At what biaxial strain in the (001) plane is the mean nearest-neighbour distance of MgBe3Ge4P8 (C2) equal to 2.1993 Å, within 0.0010 Å? HSE06 calculations in VASP give the answer. The search is limited to -2.25, -1.5, -0.75 and 0 %, as runs at other settings are not possible.

First run: 0 %, result 2.2279 Å. The value so far is too high. Since stretching a crystal usually moves its atoms apart, the next setting is -0.75 %. It gives 2.2195 Å.

By a straight line through the last two points, the target lies at about -2.55 %. -2.25 % is the nearest setting and gives 2.1995 Å. That result is close enough to 2.1993 Å. The search stops after three runs.